### MgHfSi2O7 (C2): the strain along [010] under uniaxial stress that gives a chosen band gap

The band gap of MgHfSi2O7 (C2) is to be brought to 4.710 eV, within 0.020 eV, by choosing the strain along [010] under uniaxial stress. The calculations use CP2K with PBE. Calculations can be done at -3, -1.5, 0, +1.5 and +3 % and at no other setting.

The first run, at +1.5 %, gives 4.842 eV. With the value too high and the direction unknown after one run, the next run is at -1.5 %. It yields 5.043 eV. By a linear estimate from the last two runs, the target lies at about +3.5 %. The next run is at +3 %, the nearest available setting, and gives 4.718 eV. This agrees with 4.710 eV to within the tolerance, and the search is complete.